Selection of a crystal from bromine-doped crystals for a set change in volume per atom

Among 13 bromine-doped crystals, a crystal with a change in volume per atom of 2.4 %, to within 0.2 %, was sought. Candidates were calculated one after another with PBEsol, using the unnamed plane-wave code.

The table below gives the distance to the site's neighbours of every candidate, as known from previous calculations.

```
candidate	crystal structure	defect	mean distance to neighbours (Å)
In2Cu2SeS3	C2	Br-doped, cell of 32 atoms	2.75
GeO2	P4_12_12	Br-doped, cell of 24 atoms	2.60
Pb4TeS3	Amm2	Br-doped, cell of 32 atoms	3.16
Fe2SeO	Cmmm	Br-doped, cell of 32 atoms	2.36
Sn2SeS3	R-3m	Br-doped, cell of 24 atoms	2.88
BaTiO3	R3m	Br-doped, cell of 35 atoms	2.46
TiO2	I4_1/amd	Br-doped, cell of 30 atoms	2.46
HfGeSe	P4/nmm	Br-doped, cell of 48 atoms	2.86
Cd5Te2SeS2	R3m	Br-doped, cell of 30 atoms	2.89
Ge	diamond	Br-doped, cell of 54 atoms	2.76
Ni3Se4	C2/m	Br-doped, cell of 28 atoms	2.52
CdS	wurtzite	Br-doped, cell of 36 atoms	2.84
Cd8Se3S5	P3m1	Br-doped, cell of 48 atoms	2.86
```

Earlier work on bromine-doped crystals had shown a general tendency for a larger distance to the site's neighbours to accompany a smaller change in volume per atom, and the search followed this tendency. Br-doped Pb4TeS3 was calculated first, and its change in volume per atom was found to be −0.6 %. As the value fell short of the target, the next candidate was Br-doped Cd5Te2SeS2, whose distance to the site's neighbours was smaller at 2.89 Å. The result was 0.5 %. Being too low, the result led to the choice of Br-doped Ge, a crystal with a smaller distance to the site's neighbours of 2.76 Å, which yielded 1.9 %. A linear estimate based on the last two results gave a distance to the site's neighbours of about 2.71 Å. The candidate Br-doped In2Cu2SeS3, with 2.75 Å, was closest and resulted in 2.6 %. The crystal was therefore the one sought, and the search concluded.